Tuning the birefringence of Cs2YAgCl6 (Fm-3m) by biaxial strain in the (001) plane

We searched for the biaxial strain in the (001) plane that brings the birefringence of Cs2YAgCl6 (Fm-3m) to -0.0102 within 0.0020, calculating each setting with PBEsol in VASP 6.6.1. Calculations are available only at -2, -1, 0, +1 and +2 %, so the answer is limited to these settings.

At +2 %, the starting point, the result is 0.0204. With the first run at an extreme setting giving too high a value, there was only one way to go, and +1 % was run next, giving 0.0107.

The last two runs, joined by a straight line, suggest roughly -1.2 %, and the nearest setting we could use, -1 %, yields -0.0112. This lies within the tolerance around the target of -0.0102, so the search ends after three runs.